### Selection of a crystal by density from crystals of space group P4/mmm

Among 13 crystals of space group P4/mmm, a crystal with a density of 7.824 g/cm³, within 0.400 g/cm³, was sought. Candidates were calculated one after another with rMS-RPBEl in VASP. The known values of mean atomic mass for the candidates were:

```
candidate  mean atomic mass (u)
In4NiCu                   96.92
CaCuO2                    33.91
TaMo2                    124.28
TaRh                     141.93
TaRuPb2O6                 79.24
SrCuO2                    45.79
Al4Ni3Ag                  48.98
In4NiAg                  104.31
RuSi2                     52.41
TaIr                     186.58
FeSi2                     37.34
CaPbF4                    53.88
In4NiPd                  104.07
```

Since earlier results for crystals of space group P4/mmm had mostly paired a higher mean atomic mass with a higher density, this relation was used to pick the next candidate.

The first candidate, In4NiPd, gave a density of 8.306 g/cm³. The result exceeded the target, and In4NiCu, whose mean atomic mass was 96.92 u, was chosen for its lower mean atomic mass. It gave 7.960 g/cm³. This was the crystal that had been looked for, and the search ended.